We search 12 films that contain oxygen for a crystal with an electron affinity of 5.428 eV, accepting deviations up to 0.200 eV. Each candidate is calculated separately with PBEsol in GPAW.

The table below gives, for each candidate, the mean nearest-neighbour distance obtained in earlier calculations.

| candidate | crystal structure | film | mean nearest-neighbour distance (Å) |
|---|---|---|---|
| Ta2O5(110) | Cmmm | 7.4 Å | 1.888 |
| LaSO(110) | Cmce | 10.7 Å | 2.215 |
| TiO2(100) | rutile | 11.5 Å | 1.879 |
| NiWO4(001) | P2/c | 4.9 Å | 1.804 |
| Sr2TiSnO6(100) | I4/m | 8.4 Å | 2.038 |
| CdO(11-20) | wurtzite | 7.3 Å | 2.124 |
| TiRuO4(110) | I4_1md | 4.6 Å | 1.819 |
| NaLaO2(11-20) | R-3m | 5.5 Å | 2.318 |
| TiSiN2O(010) | Cc | 11.6 Å | 1.705 |
| Mg2ZnO3(001) | I4/mmm | 6.3 Å | 2.094 |
| ZrO2(001) | rutile | 6.5 Å | 1.941 |
| ZnO(110) | zinc blende | 9.7 Å | 1.921 |

In earlier results for films that contain oxygen, those with a larger mean nearest-neighbour distance have mostly shown a smaller electron affinity, and the selection of candidates relies on this.

1. The search starts with Sr2TiSnO6(100), whose electron affinity is calculated to be 3.724 eV.
2. Because the last result is too low, we move to TiRuO4(110), whose mean nearest-neighbour distance of 1.819 Å is smaller. The calculation yields 6.147 eV.
3. From the last two results on a straight line, the target lies at about 1.884 Å in mean nearest-neighbour distance. The run on Ta2O5(110) (1.888 Å) gives 3.968 eV.
4. By a straight line through the last two results, the target lies near a mean nearest-neighbour distance of 1.842 Å. TiO2(100) comes closest among the rest (1.879 Å) and gives 5.567 eV.

This lies within the tolerance around the target of 5.428 eV, so this crystal is the one sought, found after four runs.